Looking for the biaxial strain in the (0001) plane that puts the maximum zone-centre phonon frequency without LO shift of Li3N (P6/mmm) at 689 cm⁻¹ to within 1 cm⁻¹, using r2SCAN calculations in the unnamed plane-wave code. The available settings are limited to -2, -1, 0, +1 and +2 %, and the answer must be sought among these.

Run 1 at 0 % gives 682 cm⁻¹.

Below target. A second run at +1 % should show the direction. It gives 686 cm⁻¹.

The linear estimate says about +1.8 %. We ran the nearest available setting, +2 %, and got 690 cm⁻¹.

That matches 689 cm⁻¹ within the tolerance. Search finished.